**Among crystals that contain gallium, a crystal with the wanted minimum direct gap**

The task is to find, among 13 crystals that contain gallium, a crystal with a minimum direct gap of 3.0 eV within 0.1 eV. We calculate one candidate after another with LDA, using VASP 6.6.1. From earlier calculations, I already know the mean nearest-neighbour distance of every candidate:

```json
[
  {"candidate": "Al2Ga3InN6", "structure": "Cm", "mean nearest-neighbour distance (Å)": 1.915},
  {"candidate": "GaInP2", "structure": "P-4m2", "mean nearest-neighbour distance (Å)": 2.398},
  {"candidate": "Al4GaP5", "structure": "Imm2", "mean nearest-neighbour distance (Å)": 2.351},
  {"candidate": "GaAs", "structure": "wurtzite", "mean nearest-neighbour distance (Å)": 2.426},
  {"candidate": "Lu2YGaO6", "structure": "P-6m2", "mean nearest-neighbour distance (Å)": 2.059},
  {"candidate": "YAlGa2P4", "structure": "Pm", "mean nearest-neighbour distance (Å)": 2.370},
  {"candidate": "LiGaO2", "structure": "P6_3/mmc", "mean nearest-neighbour distance (Å)": 1.805},
  {"candidate": "Al3Ga3As5P", "structure": "P3m1", "mean nearest-neighbour distance (Å)": 2.414},
  {"candidate": "AlGa2N3", "structure": "P-3m1", "mean nearest-neighbour distance (Å)": 2.057},
  {"candidate": "GaInN2", "structure": "Pmn2_1", "mean nearest-neighbour distance (Å)": 1.974},
  {"candidate": "Mg2GaAgTe4", "structure": "I-42m", "mean nearest-neighbour distance (Å)": 2.662},
  {"candidate": "GaS", "structure": "P6_3/mmc", "mean nearest-neighbour distance (Å)": 2.310},
  {"candidate": "Ga2TeSe", "structure": "P-3m1", "mean nearest-neighbour distance (Å)": 2.475}
]
```

For crystals that contain gallium, earlier results link a larger mean nearest-neighbour distance to a smaller minimum direct gap in most cases, and this guides the choice. We begin the search with AlGa2N3. Its minimum direct gap comes out as 2.7 eV. To raise the result, we look for a crystal with a smaller mean nearest-neighbour distance. GaInN2, at 1.974 Å, gives 0.6 eV. With GaInN2, the result moves the wrong way, contrary to the rule of thumb. This shows that more than the mean nearest-neighbour distance matters, so we keep searching. With the result below the target, we turn to a smaller mean nearest-neighbour distance. The candidate LiGaO2 has a mean nearest-neighbour distance of 1.805 Å and gives 3.0 eV. The result falls within the tolerance, so this is the crystal the search is after.